Objective: a lattice parameter c of 18.022 Å ± 0.020 Å for SnPb2Se3 (I4/mmm), reached by adjusting the pressure. Method: PBEsol, run in Quantum ESPRESSO. The search is confined to 0, 1, 2 and 4 GPa, since runs are possible at these settings only.

The initial calculation is made at 0 GPa and returns 18.134 Å.

The result so far is too high, and pressure usually shortens the lattice parameters. On that basis the search continues with 2 GPa, which returns 17.931 Å.

A straight line through the last two runs reaches the target at about 1.1 GPa. The nearest available setting, 1 GPa, gives 18.028 Å.

This agrees with the target within tolerance, which ends the search.